# Finding the share of P replaced by Sb at which Nb2Cd3P4 (P-43m) reaches a target volume per atom

In this protocol the share of P replaced by Sb is varied until the volume per atom of Nb2Cd3P4 (P-43m), calculated with r2SCAN in VASP, matches 25.77 Å³ within 0.40 Å³. Only the settings 0, 25, 50, 75 and 100 % are admissible in the runs, which means that the search proceeds over these values alone.

Starting at 100 %, we obtain 29.22 Å³.

With the first run placed at the outermost setting and its result above the target, every remaining candidate lies on one side. The next step is 75 %, and it gives 26.92 Å³.

Moving on in the same direction, as the last step did not go far enough, we calculate at 50 % and obtain 25.12 Å³.

Between the neighbouring settings 50 % and 75 % the result passes the target of 25.77 Å³, but neither lies within the tolerance, so no setting is found. The nearest is 50 %, which gives 25.12 Å³. A linear interpolation between the two results reaches the target at roughly 59 %.